Using Tersoff in LAMMPS, I looked for the biaxial strain in the (0001) plane at which the density of SiGe15 (P3m1) equals 5.091 g/cm³ to within 0.010 g/cm³. Only the following settings could be computed: -1, 0, +1 and +2 %.

I began with 0 %, which gives 5.166 g/cm³.

So far the value was too high. It is well established that stretching a crystal usually lowers its density, so the next setting to try was +1 %, and it gave 5.084 g/cm³.

That is close enough to the target of 5.091 g/cm³, so the search ends after two runs.

Between the runs, an interpolation puts the exact value of 5.091 g/cm³ at roughly +0.91 %.